# Searching crystals that contain silicon for a given formation energy

The task is to find, among 12 crystals that contain silicon, a crystal whose formation energy is −0.5231 eV/atom within 0.0500 eV/atom. I run LDA in the unnamed plane-wave code for one candidate after another. Earlier calculations give the mean nearest-neighbour distance for each candidate, as listed here.

| candidate | structure | mean nearest-neighbour distance (Å) |
|---|---|---|
| YNbSiGeS8 | I-4m2 | 2.239 |
| ZrSiGe2Se8 | C2/m | 2.466 |
| Sc2ZnSiO6 | I4/m | 1.835 |
| ZrTaSiN | R3m | 2.294 |
| Si3GeN4O2 | P1 | 1.671 |
| NiPdSi2 | P2_1/m | 2.306 |
| Co3MoSi8 | Cmmm | 2.294 |
| Si11Ge | R3 | 2.336 |
| Ni4PtRuSi6 | I-42m | 2.301 |
| Pd2Si | P-62m | 2.434 |
| NiPdPt2Si2 | R-3m | 2.391 |
| RuSi | P2_13 | 2.365 |

In earlier results for crystals that contain silicon, the mean nearest-neighbour distance and the formation energy mostly rise together: a larger mean nearest-neighbour distance usually means a higher formation energy. I let this guide the search. I begin the search with ZrSiGe2Se8 and obtain −0.3148 eV/atom. This is too high, so I take a crystal with a smaller mean nearest-neighbour distance next: NiPdPt2Si2, whose mean nearest-neighbour distance is 2.391 Å. It gives −0.3920 eV/atom. A straight line through the last two results puts the target at a mean nearest-neighbour distance of about 2.264 Å. Of the candidates left, YNbSiGeS8 comes nearest (2.239 Å), and it gives −0.9441 eV/atom. From a linear estimate through the last two results, I expect the target near a mean nearest-neighbour distance of 2.355 Å. The closest remaining candidate is RuSi, at 2.365 Å. It yields −0.6953 eV/atom. At this point I have to report that the search found nothing. From the rule I followed and the results collected, the mean nearest-neighbour distance of the wanted crystal should lie between 2.365 Å and 2.391 Å. No candidate still on my list has a mean nearest-neighbour distance in that range. For comparison, the closest result was NiPdPt2Si2's, −0.3920 eV/atom.